Question: which of 11 crystals that contain oxygen has a maximum zone-centre phonon frequency without LO shift of 692.6 cm⁻¹, within 30.0 cm⁻¹? The maximum zone-centre phonon frequency without LO shift is calculated with LDA in the unnamed code, one candidate at a time.

Below is the mean nearest-neighbour distance for each candidate, taken from earlier calculations.

<table>
<tr><th>candidate</th><th>structure</th><th>mean nearest-neighbour distance (Å)</th></tr>
<tr><td>ZrHfO4</td><td>P4/mmm</td><td>2.1684</td></tr>
<tr><td>Ru2AsO</td><td>Pmm2</td><td>2.2826</td></tr>
<tr><td>V4FeCuO12</td><td>P-1</td><td>1.7203</td></tr>
<tr><td>LaAl2BiO6</td><td>P4/mmm</td><td>2.0163</td></tr>
<tr><td>Mg3ZnO4</td><td>Pm-3m</td><td>2.0875</td></tr>
<tr><td>Si2N2O</td><td>Cmc2_1</td><td>1.6575</td></tr>
<tr><td>FeO</td><td>zinc blende</td><td>1.9319</td></tr>
<tr><td>TaAlO4</td><td>Pc</td><td>1.8523</td></tr>
<tr><td>ScPO4</td><td>I-4</td><td>1.5941</td></tr>
<tr><td>BaZrAl2O6</td><td>R32</td><td>1.9725</td></tr>
<tr><td>CaHf2PbO6</td><td>P4/mmm</td><td>2.1865</td></tr>
</table>

Earlier data on crystals that contain oxygen help here. Those with a larger mean nearest-neighbour distance tend to have a lower maximum zone-centre phonon frequency without LO shift. So the mean nearest-neighbour distance points to the next candidate. The first candidate is Si2N2O. Its maximum zone-centre phonon frequency without LO shift comes out at 1076.9 cm⁻¹. The result is above the target. So the next pick is BaZrAl2O6, with a larger mean nearest-neighbour distance of 1.9725 Å. It gives 768.2 cm⁻¹. By a linear estimate the target lies at a mean nearest-neighbour distance near 2.0496 Å. Among those left, LaAl2BiO6 is closest (2.0163 Å). Its result: 718.2 cm⁻¹. The tolerance is met, so this is the crystal we wanted.